## Selecting a crystal by change in volume per atom among indium-doped crystals

GFN1-xTB calculations in tblite are run one candidate at a time to find which of 11 indium-doped crystals has a change in volume per atom of 0.53 %, within 0.10 %.

The table below lists the distance to the site's neighbours of each candidate, taken from earlier calculations.

```
candidate    crystal structure                                                               defect  mean distance to neighbours (Å)
Al4AsP3                    R3m                                           In-doped, cell of 32 atoms                             2.61
Al2Ga3As2P3                R3m                                           In-doped, cell of 30 atoms                             2.65
Al5As4P                    R3m                                           In-doped, cell of 30 atoms                             2.66
SiGe3Sn2                  P3m1                                           In-doped, cell of 36 atoms                             2.68
WMoS4                    P-6m2   In-doped, +3% biaxial strain in the (0001) plane, cell of 24 atoms                             2.53
TiO2                  P4_2/mnm  In-doped, +1.2% biaxial strain in the (001) plane, cell of 24 atoms                             2.15
Si4SnC5                  I-4m2                                           In-doped, cell of 50 atoms                             2.20
SiGe3C4                  P-43m                                           In-doped, cell of 32 atoms                             2.21
GaAs                      Pa-3                                           In-doped, cell of 32 atoms                             2.69
SiGe3                     P3m1                                           In-doped, cell of 32 atoms                             2.68
BAs                zinc blende                                           In-doped, cell of 54 atoms                             2.40
```

For indium-doped crystals, earlier results indicate that the change in volume per atom is mostly smaller where the distance to the site's neighbours is larger, which informs the choice of candidate.

Starting with In-doped SiGe3, the change in volume per atom comes out as 0.30 %. In-doped Al2Ga3As2P3 follows, as its distance to the site's neighbours of 2.65 Å is smaller and the last result was too low. The result is 0.53 %. After two runs, the search ends with In-doped Al2Ga3As2P3, whose result of 0.53 % meets the target of 0.53 %.